## Finding the biaxial strain in the (001) plane that gives GaInAs2 (P-4m2) a chosen density

The question is at which biaxial strain in the (001) plane the density of GaInAs2 (P-4m2) reaches 5.175 g/cm³. A tolerance of 0.005 g/cm³ is allowed. Calculations with PET-OMat-S in UPET answer it. The search is limited to the settings -1, -0.5, 0, +0.5 and +1 %.

The first run is at 0 %. It gives 5.201 g/cm³.

The value so far is too high. We know that stretching a crystal usually lowers its density. The next setting is therefore +0.5 %. It gives 5.174 g/cm³.

This matches the target of 5.175 g/cm³ within the tolerance. The search ends after two runs.